This search asks which strain along [100] under uniaxial stress gives Si (C2/m) a band gap of 0.317 eV, to within 0.005 eV. Each step is a PBE calculation in GPAW. Only the settings 0, +1.2, +2.4 and +3.6 % are available for calculation.

Starting at 0 %, we get 0.273 eV. No setting lies past the first one, and that first run gives a value that is too low. The search therefore turns to the remaining side and tries +2.4 %, which produces 0.351 eV. Fitting a straight line to the last two runs, we expect the target at about +1.4 %. The run at +1.2 %, the nearest setting, returns 0.319 eV. This one is within the tolerance, and the search finishes.